**On the strain along [001] under uniaxial stress required for a chosen volume per atom in Hf4Co4Si7 (I4/mmm)**

The task is to determine the strain along [001] under uniaxial stress that brings the volume per atom of Hf4Co4Si7 (I4/mmm) to 13.49 Å³ ± 0.01 Å³, by calculations with PBEsol in VASP. Calculations are available only at -1, 0, +1 and +2 %.

Starting at +2 %, the calculation returns 13.66 Å³. It is established that stretching a crystal usually gives it more volume. With the value so far too high, the search continues at +1 %. The result is 13.58 Å³. The last two runs, joined by a straight line, meet the target near -0.1 %. Of the available settings, 0 % is closest. It gives 13.49 Å³. With the target at 13.49 Å³, the result falls within the tolerance. The search therefore stops.